Picking from films that contain aluminium the crystal closest to a target electron affinity

Question: which of 12 films that contain aluminium has an electron affinity of 3.442 eV, within 0.090 eV? We calculate the electron affinity with HSE06 in VASP, one candidate at a time. Structure relaxation was done separately, with r2SCAN. Earlier calculations give the band gap for each candidate, as follows.

| candidate | crystal structure | film | band gap (eV) |
|---|---|---|---|
| Al4GaAsP4(11-20) | R3m | 5.8 Å | 1.10 |
| Al4Sb2AsP(010) | Cm | 8.3 Å | 1.59 |
| AlInCu2O4(10-10) | P-3m1 | 13.3 Å | 1.65 |
| ScAlN2(11-20) | R3m | 9.8 Å | 2.96 |
| Al2CuAsSe2(100) | I-4m2 | 7.9 Å | 0.83 |
| Al2GaSb3(11-20) | P3m1 | 4.3 Å | 1.99 |
| AlIn2P2N(11-20) | P3m1 | 3.8 Å | 2.77 |
| YAl2GaN4(010) | C2/m | 7.7 Å | 0.69 |
| Sc3AlInN5(010) | Imm2 | 4.5 Å | 2.32 |
| AlBN2(010) | Pmc2_1 | 20.1 Å | 3.31 |
| Al2PN(11-20) | R3m | 8.7 Å | 1.52 |
| Al4InSb4P(100) | I-4 | 9.6 Å | 0.90 |

The choice is guided by earlier results for films that contain aluminium, in which a larger band gap mostly meant a smaller electron affinity.

We start with Al4Sb2AsP(010), which gives 3.946 eV.

The result is above the target, so we move to a larger band gap. Al2GaSb3(11-20) has 1.99 eV and gives 3.500 eV.

That settles it. This crystal is the one looked for.